There are 9 crystals of four elements to choose from. We want a longitudinal speed of sound of 3.7 km/s, with a tolerance of 0.1 km/s. VASP 6.6.1 computes one candidate at a time with AM05.

The mean nearest-neighbour distances below are taken from earlier calculations, one per candidate.

```
candidate   structure  mean nearest-neighbour distance (Å)
Cs2YAgCl6       Fm-3m                                2.863
Ca3Ag3AsP2      P-62m                                2.740
Ba2TiSnO6       Fm-3m                                2.163
Mg2AlCuSe4      I-42m                                2.453
Cd2PbSe2S       P-3m1                                2.825
GaInCu2O4       P-3m1                                1.901
Sr2TiPbO6      P4/mmm                                2.149
ScGaCu2O4       P-3m1                                1.885
Cs2YAgI6        Fm-3m                                3.250
```

Among crystals of four elements, a larger mean nearest-neighbour distance mostly goes with a lower longitudinal speed of sound. Earlier results show this. We use it to pick the next candidate.

First candidate: Sr2TiPbO6, with a longitudinal speed of sound of 6.3 km/s.

The value is too high. We choose Cs2YAgCl6, whose mean nearest-neighbour distance is larger, at 2.863 Å. It returns 3.1 km/s.

Draw a straight line through the last two points. It meets the target near a mean nearest-neighbour distance of 2.729 Å. Ca3Ag3AsP2 is closest, at 2.740 Å, and yields 5.0 km/s.

A straight line through the last two results puts the target at a mean nearest-neighbour distance of about 2.824 Å. Among those left, Cd2PbSe2S comes nearest, at 2.825 Å. It gives 3.7 km/s.

The result meets 3.7 km/s. So this crystal is the answer.